Finding the thickness of a film with (001) faces that gives Ti2N (I4_1/amd) a chosen surface energy

We want the surface energy of Ti2N (I4_1/amd) to come to 1.867 J/m², within 0.004 J/m², and ask which thickness of a film with (001) faces achieves this. The answer comes from PBE calculations in GPAW. The choice is restricted to 4.4, 6.7, 8.9 and 11.1 Å, since these are the only settings at which a run can be made.

Our first calculation is made at 11.1 Å. It gives 1.885 J/m². Starting at an end of the range gave a value that was too high. That leaves a single direction to search in, and the next choice is 8.9 Å. It yields 1.879 J/m².

Right direction, not far enough. At 6.7 Å, one step further, the result is 1.869 J/m². That is close enough to the target of 1.867 J/m², so we stop.